Among 12 crystals that contain aluminium, one is sought whose bulk modulus equals 70 GPa within 2 GPa. The candidates are calculated one after the other with PET-MAD-S 1.6 in UPET.

Earlier calculations provide the formation energy for every candidate, as shown below.

\begin{tabular}{lrr}
\hline
candidate & structure & formation energy (eV/atom) \\
\hline
AlGa2Au3Te6 & Cm & -0.23 \\
AlInBSb3 & Cm & 0.07 \\
Al2Ga4In2As5N3 & Pm & -0.31 \\
Al5GaSb4As2 & Pm & -0.35 \\
Al7As6P & R3 & -0.63 \\
AlIn5P6 & P-4m2 & -0.42 \\
Al3SbAs2 & Imm2 & -0.47 \\
CsAlH4 & Pnma & -0.27 \\
Al2In2Sb2AsP & Pm & -0.31 \\
AlGa2In3Sb6 & P3m1 & -0.21 \\
Ti4AlInC2 & P-6m2 & -0.82 \\
Al5AsP4 & R3m & -0.71 \\
\hline
\end{tabular}

Among crystals that contain aluminium, the bulk modulus has in earlier results mostly fallen as the formation energy rises, and the search is guided accordingly.

Starting with CsAlH4, the calculated bulk modulus is 9 GPa. As the value falls short of the target, the next candidate should have a lower formation energy. This is Ti4AlInC2, at −0.82 eV/atom, which gives 133 GPa. The last two results, joined by a straight line, point to a formation energy of about −0.54 eV/atom. The nearest candidate left is Al3SbAs2 (−0.47 eV/atom), which gives 60 GPa. Since the value is too low, a candidate with a lower formation energy is chosen, namely Al7As6P (−0.63 eV/atom). The calculation gives 70 GPa. As this agrees with the target value of 70 GPa within the tolerance, this crystal is the one sought.